Find the pressure that brings the volume per atom of Os (hcp) to 13.771 Å³ within 0.009 Å³. Calculations use PBEsol in VASP 6.6.1. Only 0, 1.5, 3, 4.5 and 6 GPa may be used as settings for the runs.

We start at 0 GPa and obtain 13.908 Å³. The current result is too high. Given that pressure lowers the volume per atom, 1.5 GPa is the sensible next choice, and it yields 13.862 Å³. A linear estimate from the last two runs puts the target near 4.5 GPa. We take the closest setting, 4.5 GPa, and obtain 13.771 Å³. This falls within the tolerance, which ends the search.